Which of the crystals of space group R3 has the wanted maximum zone-centre phonon frequency without LO shift

Using PET-OMAD-S+D3(BJ) in UPET, we calculate the maximum zone-centre phonon frequency without LO shift of 8 crystals of space group R3 one by one until a value of 633.4 cm⁻¹, within 10.0 cm⁻¹, is found. Earlier calculations provide the volume per atom of every candidate. These values are collected in the following table.

| candidate | volume per atom (Å³) |
|---|---|
| Li2BiPO6 | 9.87 |
| AlGa5As4P2 | 21.18 |
| Li2BiAsO6 | 10.64 |
| YScCl6 | 26.01 |
| Li2VBiO6 | 10.49 |
| Li2NbBiO6 | 11.24 |
| Li2BiSbO6 | 11.43 |
| Ru4Si3Ge | 12.75 |

For crystals of space group R3, earlier results indicate that the maximum zone-centre phonon frequency without LO shift is mostly lower where the volume per atom is larger. The choice of candidates follows this trend. We begin with AlGa5As4P2, whose maximum zone-centre phonon frequency without LO shift comes out at 411.5 cm⁻¹. To raise the value, the next candidate is Ru4Si3Ge, with a smaller volume per atom, namely 12.75 Å³. Its result is 438.6 cm⁻¹. The result lies below the target, and we therefore turn to a crystal with a smaller volume per atom: Li2BiPO6, whose volume per atom is 9.87 Å³. It gives 717.4 cm⁻¹. From a straight line through the two latest results, the target should be near a volume per atom of 10.74 Å³. The nearest candidate left is Li2BiAsO6, at 10.64 Å³, with a result of 640.0 cm⁻¹. The result agrees with the target within the tolerance, so the search ends with this crystal.